For Si3GeO8 (P2/m), which strain along [100] under uniaxial stress gives a minimum direct gap of 3.948 eV within 0.007 eV? Calculations with PBEsol in Quantum ESPRESSO answer this. Results can be obtained only for -2.4, -1.6, -0.8 and 0 %.

First run, at -2.4 %: 4.005 eV. Too high on the first run, which used an end setting. The remaining settings all lie on one side. Next: -0.8 %. Result: 3.900 eV.

The last two points, joined by a straight line, hit the target near -1.53 %. Next run: -1.6 %. Result: 3.947 eV. This is within the tolerance. The search ends after three runs.